Question: at which thickness of a hydrogen-capped film with (110) faces does the minimum direct gap of SiC (zinc blende) reach 1.89 eV, within 0.04 eV? Calculations with PBEsol in GPAW answer it. Calculations can be done at 6.2, 9.3, 12.3 and 15.4 Å and at no other settings.

At 6.2 Å, the first run gives 2.33 eV. Because the first run already sits at the end of the available range and its result is too high, the search continues on the one remaining side with 9.3 Å, which yields 1.90 eV. The target, 1.89 eV, is reached within tolerance, so the search ends here after two runs.